We sought the pressure at which the minimum direct gap of Cs2Pb2I3Br3 (Pmmm) reaches 1.222 eV to within 0.020 eV, using HSE06@PBE calculations in GPAW 26.7.0. The crystal structures used in these calculations had previously been relaxed with PBEsol. Runs are available at 0, 0.5, 1 and 2 GPa and at no other settings.

The first calculation, at 0 GPa, gave 1.640 eV.

An extreme setting was used for the first run, and its value exceeded the target. The remaining candidates therefore all lay to one side of it. Moving to 1 GPa gave 1.424 eV.

A straight line through the last two points reaches the target at about 1.94 GPa. The nearest available setting is 2 GPa, which gave 1.220 eV.

The result is within the tolerance, and no further runs were needed. In total the search took three runs.